For Si2GeSnO8 (Pm), we search for the biaxial strain in the (001) plane that brings the band gap to 2.274 eV. A result within 0.020 eV counts as a match. The method is PBE, and the program is VASP. Before these calculations, the structures had been relaxed with a different method, PBEsol. The runs are limited to -1.5, -0.75, 0, +0.75 and +1.5 %.

The first result, at 0 %, is 2.369 eV. The value is too high. With only one run, we do not know which direction helps. We try +1.5 % next and get 2.187 eV. Fitting a straight line to the last two runs, we expect the target at about +0.78 %. We run at +0.75 %, as close as we can get. The result is 2.276 eV. This result is within the tolerance. The search took three runs in total.